# Matching a target elastic constant C33 among crystals that contain vanadium

To identify which of 10 crystals that contain vanadium has an elastic constant C33 of 396.52 GPa within 8.00 GPa, we calculate the candidates one at a time with PBEsol in the unnamed plane-wave code. The following table gives the formation energy of each candidate as obtained in earlier calculations.

```
candidate           formation energy (eV/atom)
Ta2V2CN (P3m1)                          −0.763
VMo4Si2Ge (I4/mcm)                      −0.420
Mg2VGaP4 (I-4)                          −0.276
NbVBC (R3m)                             −0.515
Ta3VN2 (P3m1)                           −0.940
Zr2VN3 (I4/mmm)                         −1.585
TaVWC2 (R3m)                            −0.422
TaV6 (I4/mmm)                            0.017
Ta2VMoC2 (P3m1)                         −0.499
TiVGe2 (P4/mmm)                         −0.226
```

Among crystals that contain vanadium, a higher formation energy mostly goes with a lower elastic constant C33 in earlier results. We use this trend to choose the next candidate. For TiVGe2, the first candidate, we obtain an elastic constant C33 of 300.72 GPa. To bring the value up, we select NbVBC, whose formation energy of −0.515 eV/atom is lower, and obtain 448.14 GPa. The straight line through the last two results meets the target at a formation energy of about −0.414 eV/atom, so VMo4Si2Ge, with −0.420 eV/atom, comes next. It gives 401.67 GPa. This crystal meets the requirement, and no further candidates need checking.